**Selecting one of the crystals that contain sodium by its elastic constant C33**

This section searches 9 crystals that contain sodium for an elastic constant C33 of 168 GPa, with a tolerance of 6 GPa. The elastic constant C33 is calculated for each candidate in turn, with PBEsol in VASP. The following values of formation energy come from earlier calculations on the candidates.

| candidate | structure | formation energy (eV/atom) |
|---|---|---|
| BaNaTi2O6 | P4/mmm | -2.7848 |
| NaInS2 | R-3m | -0.9096 |
| NaP3 | R-3m | 0.3085 |
| NaInTe2 | R-3m | -0.5139 |
| NaInSe2 | R-3m | -0.8001 |
| Na4SrSe2I2 | P4/mmm | -1.2631 |
| K3NaTe2O6 | P-3 | -1.5427 |
| NaSn2BiO6 | R3 | -1.6392 |
| NaLi5Bi2 | P3m1 | -0.5097 |

In earlier results for crystals that contain sodium, formation energy and elastic constant C33 have mostly moved in opposite directions, a higher formation energy going with a lower elastic constant C33. This helps decide which candidate to try.

First, NaInTe2 is calculated. Its elastic constant C33 is 46 GPa. To bring the value up, a crystal with a lower formation energy is chosen: NaSn2BiO6, at -1.6392 eV/atom. It gives 176 GPa. On a straight line through the two latest results, the target corresponds to a formation energy near -1.5700 eV/atom. Next is K3NaTe2O6, the closest of those left at -1.5427 eV/atom. It gives 57 GPa. The search ended without a match. Judging by the results so far and the rule that guided the search, the wanted crystal should have a formation energy between -1.6392 eV/atom and -1.5427 eV/atom, but none of the untried candidates falls in that range. The closest result was that of NaSn2BiO6, at 176 GPa.